**Finding the biaxial strain in the (0001) plane that gives Ti4AlN3 (P6_3/mmc) a chosen strain normal to the plane**

At what biaxial strain in the (0001) plane is the strain normal to the plane of Ti4AlN3 (P6_3/mmc) equal to -1.002 %, within 0.100 %? PBEsol calculations in VASP give the answer. Calculations can be done at -2.4, -1.2, +1.2 and +2.4 % and at no other setting.

First run: -1.2 %, result 0.728 %.

+1.2 % comes next, because a crystal that is stretched in a plane usually gets thinner across it and the value so far is too high. It gives -0.649 %.

The direction holds, so the next run continues to +2.4 %. It gives -1.359 %.

The search ends without a match. The target of -1.002 % falls between the results for +1.2 % and +2.4 %, which are adjacent settings, and both miss the tolerance. +1.2 % comes closest at -0.649 %. Linear interpolation puts the target near +1.8 %.